This section searches 11 crystals of space group Cmc2_1 that contain nitrogen for a formation energy of -1.051 eV/atom within 0.050 eV/atom, calculating one candidate at a time with PET-OMAD-S in UPET. For each candidate, the table below gives the volume per atom obtained in previous calculations.

```
candidate  volume per atom (Å³)
ScAl2N3                   11.48
In3P2N                    21.55
LiSi2N3                    9.74
Ta2CN                     10.94
Ga3P2N                    16.62
AlGa2N3                   11.07
Al3As2N                   17.58
Sc2AlN3                   12.08
GaIn2N3                   14.00
Al3PN2                    13.00
ZrHf2AlN                  16.61
```

Earlier results for crystals of space group Cmc2_1 that contain nitrogen show that those with a larger volume per atom mostly have a higher formation energy. This guides the choice of the next candidate. Starting with LiSi2N3, one obtains -1.284 eV/atom. Being below the target, the result points to a crystal with a larger volume per atom. For ScAl2N3, with 11.48 Å³, the calculation gives -1.570 eV/atom. The result for ScAl2N3 moved away from the target, contrary to the rule of thumb, so the volume per atom alone does not determine the outcome. The search continues. Being below the target, the result points to a crystal with a larger volume per atom. For GaIn2N3, with 14.00 Å³, the calculation gives -0.203 eV/atom. A straight line through the last two results places the target at a volume per atom of about 12.44 Å³. Of the remaining candidates, Sc2AlN3 comes nearest (12.08 Å³), and it gives -1.725 eV/atom. By a linear estimate, the target corresponds to a volume per atom of about 12.93 Å³. The candidate nearest to this, Al3PN2 at 13.00 Å³, yields -1.061 eV/atom. This is the crystal that was looked for, and the search stops here.